## Finding the biaxial strain in the (0001) plane at which Li2ZrTeO6 (R3) reaches a target strain normal to the plane

The task is to bring the strain normal to the plane of Li2ZrTeO6 (R3) to 0.6 %, within 0.1 %, by changing the biaxial strain in the (0001) plane. Each run is a PBE calculation in the unnamed plane-wave code. The choice is limited to -1.6, -0.8, +0.8 and +1.6 %. A run at a setting in between is not possible.

We begin with -1.6 % and obtain 1.2 %.

So far the result is too high. Because a crystal that is stretched in a plane usually gets thinner across it, the next setting is +0.8 %. It gives -0.6 %.

By a straight line through the last two runs, the target lies near -0.80 %. The nearest setting is -0.8 %. It yields 0.6 %.

This meets the target. The search is over after three runs.